We want a crystal with an effective electron mass of 0.6 mₑ, within 0.1 mₑ, from a list of 10 crystals of space group P6_3/mmc. Method: PBEsol, program: Quantum ESPRESSO, one candidate per run. Earlier calculations give the band gap for all candidates, collected in this table.

| candidate | band gap (eV) |
|---|---|
| LiTaSe2 | 0.63 |
| K3Sb | 0.45 |
| Mg4Ga2O7 | 2.57 |
| TiO2 | 3.34 |
| GaCuS2 | 0.38 |
| NaLiS2 | 0.82 |
| CsO | 1.91 |
| LiInO2 | 1.89 |
| Li3P | 0.60 |
| GaInO3 | 1.52 |

Earlier work on crystals of space group P6_3/mmc suggests a rule of thumb: where the band gap is larger, the effective electron mass is mostly larger too. We follow it here.

Run 1 is K3Sb, and the effective electron mass comes out as 0.1 mₑ. Too low, so we chose CsO, with a larger band gap of 1.91 eV. It gives 0.9 mₑ. From a straight line through the last two results, we'd want a band gap near 1.36 eV. GaInO3 comes nearest (1.52 eV) and gives 0.2 mₑ. Drawing a straight line through the two latest points suggests a band gap near 1.74 eV. So next is LiInO2 (1.89 eV): 0.3 mₑ. Wrapping up the search here. None of the candidates we haven't tried has a band gap between 1.89 eV and 1.91 eV, which is where the results so far and the guiding rule say the wanted crystal should be. LiInO2 came closest with 0.3 mₑ.